This section determines, by r2SCAN calculations in VASP 6.6.1, the biaxial strain in the (001) plane that brings the maximum zone-centre phonon frequency without LO shift of CuRh2Sn (Heusler) to 203.5 cm⁻¹ with a tolerance of 0.6 cm⁻¹. Calculations can be run only at the following settings: 0, +1.2, +2.4 and +3.6 %.

At 0 %, the starting point, the result is 210.4 cm⁻¹. Next is +1.2 %, which gives 207.5 cm⁻¹. It was chosen because the first run, at an extreme of the range, gave a value above the target, so only one side of the range was left to search.

On a linear estimate from the two most recent runs, the target lies near +2.9 %. A run at +2.4 %, the nearest available setting, gives 203.4 cm⁻¹. This falls within tolerance, so the search is complete after three runs.